Using PBEsol in VASP, I calculated the band gap for one candidate at a time, to find which of 15 crystals that contain magnesium reaches 4.508 eV within 0.100 eV.

As a starting point, here are the formation energies of the candidates from earlier calculations.

```
candidate	formation energy (eV/atom)
Mg2MnNi4RhC2 (I4/mmm)	-0.1691
MgSiSb2 (R-3m)	0.0309
Mg6Sb3As (R-3m)	-0.2870
BaMgCdTeO6 (F-43m)	-1.8567
Mg3Zn3Ga4N8 (C2)	-0.3718
MgZn2CdO4 (P1)	-1.6286
Mg2SnO4 (P-3m1)	-2.1780
MgSiN2 (I-42d)	-1.2918
MgAl7 (R-3m)	0.0103
MgZnF4 (I4_1md)	-2.9334
MgZnCd4O6 (C2)	-1.3622
MgHfHg2Se4 (P-3m1)	-0.5989
Mg3Si (P6_3/m)	-0.0071
SrMgTe2 (R-3m)	-1.2468
MgBeHg2S4 (P3m1)	-0.6031
```

Earlier results for crystals that contain magnesium show that those with a higher formation energy mostly have a smaller band gap. I used this to guide the choice of candidates.

The first calculation, for SrMgTe2, gave 1.624 eV.

This value is too low. A lower formation energy was called for, so I chose Mg2SnO4, at -2.1780 eV/atom, which gave 2.027 eV.

As the value was too low, I moved to MgZnF4, whose formation energy of -2.9334 eV/atom is lower. It gave 4.545 eV.

That result identifies the crystal I was looking for, and no further candidates were examined.